The target is a minimum direct gap of 3.2 eV, with a tolerance of 0.1 eV, and the candidates are 10 crystals of space group C2/m. Their minimum direct gap is calculated individually with r2SCAN in VASP.

Values of the mean nearest-neighbour distance are available for every candidate from prior calculations. They are given in the table.

\begin{tabular}{lr}
\hline
candidate & mean nearest-neighbour distance (Å) \\
\hline
Sr2PtTeO6 & 2.0548 \\
HfSiSn2O8 & 1.9016 \\
Pb5SeS4 & 2.9869 \\
Si3SnO8 & 1.8035 \\
Mg5ZnO6 & 2.0954 \\
MgZn2SnO4 & 2.1182 \\
Cd2As2O7 & 1.7896 \\
LaInAu2O4 & 2.0810 \\
Pb4SeS3 & 2.9994 \\
Mg5ZnS6 & 2.5750 \\
\hline
\end{tabular}

Among crystals of space group C2/m, a larger mean nearest-neighbour distance has mostly gone with a smaller minimum direct gap in earlier results, and the choice is made accordingly.

1. The search begins with Si3SnO8. Its minimum direct gap is 4.3 eV.
2. Being above the target, the result points to a crystal with a larger mean nearest-neighbour distance. For MgZn2SnO4, with 2.1182 Å, the calculation gives 1.6 eV.
3. A linear estimate from the last two results puts the target near a mean nearest-neighbour distance of 1.9317 Å. The closest remaining candidate is HfSiSn2O8, with 1.9016 Å, which yields 3.2 eV.

This crystal is therefore the one sought, and the search ends.